# Density of AuPd (R-3m) as a function of biaxial strain in the (0001) plane

vdW-DF-cx calculations in SIESTA 5.4.2 locate the biaxial strain in the (0001) plane that gives AuPd (R-3m) a density of 15.54 g/cm³, within 0.01 g/cm³. We can run calculations only at -0.5, 0, +0.5 and +1 %.

A first calculation at 0 % returns 15.71 g/cm³. The current result is too high, and stretching a crystal usually lowers its density. The search therefore tries +1 % next and obtains 15.55 g/cm³. That meets the target of 15.54 g/cm³ within the tolerance, and the search stops.